Calculations with PBEsol in CP2K 2026.2 are used to find the biaxial strain in its plane at which MoS2 (single layer) has a mean nearest-neighbour distance of 2.410 Å, within 0.001 Å. Runs are possible only at the following settings: -1.6, -0.8, 0, +0.8 and +1.6 %.

The search is started at 0 %, where 2.399 Å is obtained. Because stretching a crystal usually moves its atoms apart, and the value so far is too low, the search was moved to +0.8 %. A value of 2.404 Å was found. By linear estimate, the target should be reached at about +1.76 %. The next run is therefore made at +1.6 %, which gives 2.410 Å. This is within the tolerance, and the search ends after three runs.

All runs described above are listed below in the order in which they were made.

```
strain (%)  mean nearest-neighbour distance (Å)
0                                         2.399
0.8                                       2.404
1.6                                       2.410
```